**Finding the share of Cu replaced by Ag that gives CuI (zinc blende) a target shear modulus**

Target: a shear modulus of 10.5 GPa ± 0.5 GPa for CuI (zinc blende). The setting varied is share of Cu replaced by Ag, and each run is a PBEsol calculation in VASP. The available settings are limited to 0, 25, 50, 75 and 100 %.

A first calculation at 100 % returns 6.4 GPa. An undershoot at the very first run, which used the outermost setting, leaves a single direction open. Moving one step in that direction, to 75 %, gives 8.1 GPa. Drawing a straight line through the last two results puts the target near 40 %. At 50 %, the nearest setting available, the value is 10.2 GPa. The result falls within the tolerance, which completes the search.